The task is to find the strain along the line at right angles to a shortest lattice vector under uniaxial stress at which GeSb2Se4 (single layer) has a film height of 10.52 Å, within 0.01 Å. I use rev-vdW-DF2 calculations in VASP 6.6.1 for it. I can run the calculations at -2, -1, 0, +1 and +2 % and at no other settings.

The first result, at -1 %, is 10.56 Å.

The value lies above the target. To find the direction, I add a run at -2 %, which gives 10.60 Å.

A straight line through the last two results points to about 0.0 %. I run 0 %, the closest setting available, and it gives 10.53 Å.

It falls within the tolerance, which ends the search after three runs.